The strain along [0001] under uniaxial stress is to be found at which GaInO3 (R-3) has a volume per atom of 11.555 Å³, within 0.007 Å³. Calculations are done with SevenNet-0 in SevenNet 0.13.0. The available settings are limited to -0.8, 0, +0.8 and +1.6 %.

First, 0 % is tried, giving 11.595 Å³.

So far the result is too high. It is known that stretching a crystal usually gives it more volume. The next setting was therefore -0.8 %, which gave 11.551 Å³.

This is close enough to the target. The search was completed in two runs.